The Fermi velocity of CoSi2 (fluorite) as a function of strain along [111] under uniaxial stress: locating the target

This part of the work searches over strain along [111] under uniaxial stress for CoSi2 (fluorite) until its Fermi velocity matches 7.49 ×10⁵ m/s to within 0.01 ×10⁵ m/s, using PBEsol calculations in FLEUR. Runs are only possible at -3, -2, -1 and 0 %.

The first run, at −3 %, gives 7.43 ×10⁵ m/s. A value that is too low from the very end of the range narrows things down to one side. Our next run therefore used −1 %, and it returned 7.53 ×10⁵ m/s. A straight line through the last two runs reaches the target at about −1.8 %. The nearest setting we can use is −2 %, which gives 7.49 ×10⁵ m/s. With that inside the tolerance, we can stop. The search used three runs altogether.